# Finding the share of Cl replaced by Br that gives KCl (rock salt) the wanted mean nearest-neighbour distance

The task is to determine the share of Cl replaced by Br that brings the mean nearest-neighbour distance of KCl (rock salt) to 3.25 Å ± 0.01 Å, by calculations with PET-OMAD-S in UPET 0.3.1. Calculations are available only at 0, 25, 50, 75 and 100 %.

Starting at 50 %, the calculation returns 3.20 Å.

A second point is needed, as the first is too low and says nothing about the trend. At 25 % the value is 3.16 Å.

By a linear estimate from the two most recent runs, the target lies at about 81 %. At 75 %, the nearest available setting, the result is 3.24 Å.

At 75 %, with 3.24 Å, the target of 3.25 Å is met after three runs.

For reference, the runs are tabulated below in the sequence in which they were carried out.

```
share replaced (%)	mean nearest-neighbour distance (Å)
50	3.20
25	3.16
75	3.24
```